Which of the crystals that contain zinc has the wanted mean nearest-neighbour distance

Using UPET 0.3.1 with PET-OMat-S, the mean nearest-neighbour distance is calculated for one of 10 crystals that contain zinc after another, until one comes within 0.010 Å of 2.463 Å.

Each candidate's mean atomic mass is already available, as listed here.

| candidate | structure | mean atomic mass (u) |
|---|---|---|
| Mg2ZnP2 | I4/mmm | 35 |
| Zn6TeSe4S | P3m1 | 72 |
| LaZnCo2Ni2 | Ama2 | 73 |
| Zn3Ni3AuPt | P-4m2 | 96 |
| Zn4CdCoAu2 | R-3m | 103 |
| MnZnCo4S8 | F-43m | 44 |
| Zn4Cd4TeSeS6 | Fmm2 | 69 |
| MgZn2Se3 | I-4m2 | 65 |
| Zn6Hg4Te5Se4S | Pm | 109 |
| GdZn2AgPt2 | Imm2 | 131 |

Earlier results for crystals that contain zinc show that those with a higher mean atomic mass mostly have a larger mean nearest-neighbour distance, which helps guide the choice.

The first candidate is MnZnCo4S8, and its mean nearest-neighbour distance comes out as 2.279 Å. Too low. Moving to a higher mean atomic mass, the next choice is Zn3Ni3AuPt (96 u), which yields 2.648 Å. Drawing a straight line through the two latest results, the target should lie near a mean atomic mass of 70 u. The closest remaining candidate is Zn4Cd4TeSeS6 (69 u), which yields 2.461 Å. That is close enough to 2.463 Å, which makes this the crystal the search was after.